The target is a band gap of 0.90 eV, within 0.06 eV. There are 11 crystals of space group Cm to choose from. Candidates are calculated one by one, using PBEsol in GPAW.

Earlier calculations give the formation energy of each candidate. The table lists them.

| candidate | formation energy (eV/atom) |
|---|---|
| ZrTi3S4O4 | -2.14 |
| Si4Ge2Sn3C5 | 0.38 |
| In4BSb3As2 | 0.05 |
| Al6Sb5As | -0.16 |
| Zn3HgTeS3 | -0.51 |
| TaReAs3 | -0.25 |
| TaNb2Al7Cu | -0.26 |
| AlGaTe3 | -0.25 |
| ZrSiGeN4 | -0.71 |
| Al2InAsP2 | -0.42 |
| ZrHfGe2O8 | -2.53 |

Earlier results for crystals of space group Cm show a trend. Those with a higher formation energy mostly have a smaller band gap. This guides the choice. The first calculation is for Si4Ge2Sn3C5. It gives a band gap of 0.00 eV. This lies below the target. A lower formation energy should help. Al2InAsP2 is taken next, with a formation energy of -0.42 eV/atom. The result is 1.41 eV. Draw a straight line through the last two results. It reaches the target near a formation energy of -0.13 eV/atom. The closest remaining candidate is Al6Sb5As, with -0.16 eV/atom. Its result is 0.91 eV. The search ends here. This crystal is the one sought.